# Selection of films that contain tellurium by ionisation energy

The target is an ionisation energy of 5.609 eV, with a tolerance of 0.030 eV. The candidates are 12 films that contain tellurium. The ionisation energy comes from PBEsol calculations in GPAW, one crystal at a time. The geometries used here come from an earlier relaxation with r2SCAN.

Earlier calculations give the band gap of each candidate. They are listed below.

<table>
<tr><th>candidate</th><th>crystal structure</th><th>film</th><th>band gap (eV)</th></tr>
<tr><td>BeCd4Te3Se2(010)</td><td>Cm</td><td>6.5 Å</td><td>1.689</td></tr>
<tr><td>Zn2BeTeS2(010)</td><td>Imm2</td><td>7.8 Å</td><td>1.659</td></tr>
<tr><td>Hg2TeS(11-20)</td><td>R3m</td><td>4.4 Å</td><td>1.405</td></tr>
<tr><td>Hg3TeS2(11-20)</td><td>P3m1</td><td>8.8 Å</td><td>0.772</td></tr>
<tr><td>MgCd2Te2Se(010)</td><td>Cm</td><td>6.7 Å</td><td>1.841</td></tr>
<tr><td>MgTe(110)</td><td>rock salt</td><td>12.5 Å</td><td>0.507</td></tr>
<tr><td>Pb2TeS(11-20)</td><td>R-3m</td><td>8.9 Å</td><td>1.109</td></tr>
<tr><td>ZnHgTeSe(11-20)</td><td>P3m1</td><td>12.9 Å</td><td>0.693</td></tr>
<tr><td>Cd4TeSeS2(010)</td><td>Cm</td><td>4.3 Å</td><td>2.443</td></tr>
<tr><td>ZnHg2Te3(010)</td><td>Imm2</td><td>20.6 Å</td><td>0.371</td></tr>
<tr><td>ZnTe(110)</td><td>zinc blende</td><td>8.7 Å</td><td>1.861</td></tr>
<tr><td>Cd2TeSe(11-20)</td><td>P3m1</td><td>6.7 Å</td><td>1.728</td></tr>
</table>

Earlier data on films that contain tellurium link the band gap to the ionisation energy. A larger band gap there mostly means a higher ionisation energy. This directs the search.

Hg2TeS(11-20) is calculated first. It gives 5.243 eV. This is too low. A crystal with a larger band gap is next: MgCd2Te2Se(010), with 1.841 eV. It gives 5.600 eV. This crystal is the one sought. The search ends.